For TaCo2Rh (P4/mmm), the question is at which biaxial strain in the (100) plane the Fermi velocity reaches 2.781 ×10⁵ m/s, within 0.005 ×10⁵ m/s. Calculations with PBE in SIESTA answer it one run at a time. The calculations can only be carried out at a fixed set of settings, namely -0.75, 0, +0.75 and +1.5 %.

At 0 %, the starting point, the result is 2.879 ×10⁵ m/s. The value is above the target, but from one run we cannot yet tell which way the setting should change. A second run at -0.75 % gives 2.886 ×10⁵ m/s. Since the last change made things worse, the next run goes the other way, to +0.75 %. The result is 2.843 ×10⁵ m/s. That was a move in the right direction, though it fell short. Going further, to +1.5 %, gives 2.781 ×10⁵ m/s. The target of 2.781 ×10⁵ m/s has now been reached closely enough, and the search finishes after four runs.

The table below lists every run described above, in the order in which it was carried out.

```
strain (%)  mean Fermi velocity (×10⁵ m/s)
0                                    2.879
-0.75                                2.886
0.75                                 2.843
1.5                                  2.781
```